Tuning the strain normal to the plane of Si2Ge3Pb (C222) by biaxial strain in the (010) plane

The question is at which biaxial strain in the (010) plane the strain normal to the plane of Si2Ge3Pb (C222) reaches -3.164 %, within 0.300 %. I answer it with PET-OMAD-S calculations in UPET. For this check, calculations are possible at -3, -1.5, +1.5 and +3 % only, and I cannot add intermediate settings.

The first run, at +1.5 %, gives -1.596 %.

It is known that a crystal that is stretched in a plane usually gets thinner across it. The value I have is too high, so I stepped to +3 % on the appropriate side and obtained -3.281 %.

This is close enough to the target of -3.164 %, and the search ends after two runs.